### Finding the strain along [001] under uniaxial stress that gives B8SbAsP6 (Amm2) a target minimum direct gap

At which strain along [001] under uniaxial stress does the minimum direct gap of B8SbAsP6 (Amm2) reach 0.961 eV, within 0.030 eV? This is answered here by calculations with PBEsol in ABINIT. For reference, the available settings are -3.6, -2.4, -1.2 and 0 %, and no others.

Starting at 0 %, the calculation gives 1.074 eV. A value above the target at the outermost setting leaves settings on one side only. The next, −2.4 %, yields 0.867 eV. A linear estimate based on the two most recent runs points to about −1.3 %. Running at the nearest setting, −1.2 %, gives 1.016 eV. The search ends without a match. The target of 0.961 eV lies between the results for −2.4 % and −1.2 %, two neighbouring settings, but neither is within the tolerance. The closest is −1.2 %, with 1.016 eV. A straight line between the two results reaches the target at about −1.6 %.